### A search among crystals of two elements for a chosen volume per atom

Which of 17 crystals of two elements has a volume per atom of 24.1 Å³, within 0.7 Å³? To find out, I calculated the volume per atom of the candidates one at a time with LDA in CP2K.

For all candidates the mean atomic mass was already available, as follows:

| candidate | structure | mean atomic mass (u) |
|---|---|---|
| TiSi2 | Cmcm | 34.7 |
| InSb | P4/mmm | 118.3 |
| LaAl6 | Pm-3m | 43.0 |
| Si2Ge | P3m1 | 42.9 |
| MgSc | CsCl type | 34.6 |
| TiCu2 | Cmcm | 58.3 |
| CaGe2 | P6_3mc | 61.8 |
| NiGe2 | fluorite | 68.0 |
| AgSn4 | P-6m2 | 116.5 |
| FeCo | Cmmm | 57.4 |
| Ge7Sn | R3 | 78.4 |
| AlAg | P2/m | 67.4 |
| NiSb2 | Pnnm | 100.7 |
| SiC3 | Cc | 16.0 |
| InS | P6_3/mmc | 73.4 |
| CdS | wurtzite | 72.2 |
| GaSb11 | Cm | 117.4 |

The search was guided by a trend seen in earlier results for crystals of two elements, namely that a higher mean atomic mass mostly comes with a larger volume per atom.

1. The search began with AlAg, which gave 15.8 Å³.
2. To bring the value up, the next crystal needed a higher mean atomic mass. I took NiSb2, with 100.7 u, and the result was 20.3 Å³.
3. That is too low, so I took a crystal with a higher mean atomic mass next: InSb, with a mean atomic mass of 118.3 u. It gave 26.2 Å³.
4. From a linear estimate through the last two results, a mean atomic mass of about 112.0 u would be needed. The nearest candidate left was AgSn4, at 116.5 u, giving 23.8 Å³.

That result identifies the crystal I was looking for, and no further candidates were examined.